**Matching a desired band gap within crystals of space group Cm that contain oxygen**

Using GPAW 26.7.0 at the WC level, we calculate the band gap of 13 crystals of space group Cm that contain oxygen one at a time until a value of 0.676 eV, within 0.100 eV, is found. Prior to these calculations, all structures were relaxed using PBE. The table below lists the previously known mean atomic mass of each candidate.

```
candidate   mean atomic mass (u)
Al2WSnO8                      40
Sc2AlGaO6                     28
Si2Ge2SN4O                    31
HfIn2GeO7                     54
MgZn5O6                       37
AlGaIn2O6                     42
CdSn5O6                       67
AlGaO3                        29
TaNbAl2O8                     38
Hf3VO8                        60
ScIn3O6                       49
GeSn5O6                       64
VMn2BiO7                      44
```

Among crystals of space group Cm that contain oxygen, previous calculations show that a higher mean atomic mass generally accompanies a smaller band gap. The selection is informed by this correlation.

We begin with ScIn3O6, for which the band gap is 1.493 eV.

As this exceeds the target, a crystal with a higher mean atomic mass is chosen next: Hf3VO8, with 60 u, which gives 0.611 eV.

Agreement with 0.676 eV is achieved within the tolerance, identifying this crystal as the one sought.